Using PBEsol in GPAW, we look for the strain along [010] under uniaxial stress at which ZrHfSiO6 (P2) reaches a band gap of 4.727 eV, allowing 0.006 eV either way. The available settings are 0, +1.5, +3 and +4.5 %, and no others can be run.

The first run, at +3 %, gives 4.662 eV. That falls short of the target. To see which way to go we need a second run, at 0 %, and it gives 4.724 eV. The target of 4.727 eV is met within the tolerance, and the search ends here.